**Cs3I2Br (P4/mmm): setting the volume per atom by means of biaxial strain in the (001) plane**

The biaxial strain in the (001) plane is varied until the volume per atom of Cs3I2Br (P4/mmm) equals 43.990 Å³ to within 0.050 Å³. Each run is a calculation with PBEsol in VASP 6.6.1. The set of admissible settings is restricted to 0, +0.5, +1 and +1.5 %.

An initial calculation at 0 % yields 43.361 Å³. With the value too low, the relation that stretching a crystal usually gives it more volume determines the side on which to continue. The run at +0.5 % returns 43.684 Å³. A linear estimate based on the last two results places the target near +0.97 %. The run is made at the closest available setting, +1 %, and yields 44.012 Å³. At +1 %, the value of 44.012 Å³ is sufficiently close to 43.990 Å³. In total, three runs were needed.